**A search through crystals of space group P-62m that contain indium for a wanted value of lattice parameter a**

Problem: among 11 crystals of space group P-62m that contain indium, find one with a lattice parameter a within 0.0700 Å of 5.4991 Å. Method: PET-MAD-S 1.6, in UPET 0.3.1, calculating one candidate after another. The following table gives the known mean atomic mass of each candidate.

```
candidate,mean atomic mass (u)
Ti3In3Ir2,109.06
LaInRh,118.88
Ga2InHg3C3,99.12
LaInPd,120.05
Ga2InTl3C3,100.38
LaInAu,150.23
LuInPd,132.07
Mg5In,39.39
Ga2InAu3C3,97.91
Ga2InAg3C3,68.21
LaInPt,149.60
```

We can be guided by a trend seen before in crystals of space group P-62m that contain indium: those with a higher mean atomic mass mostly have a larger lattice parameter a.

1. The first candidate is Ga2InAu3C3, and its lattice parameter a comes out as 6.2722 Å.
2. This is too high, so we turn to a crystal with a lower mean atomic mass: Ga2InAg3C3, with 68.21 u. It gives 6.1941 Å.
3. Since the value is too high, we look for a lower mean atomic mass. Mg5In, at 39.39 u, gives 5.5122 Å.

Since this crystal meets the target, the search is finished after three runs.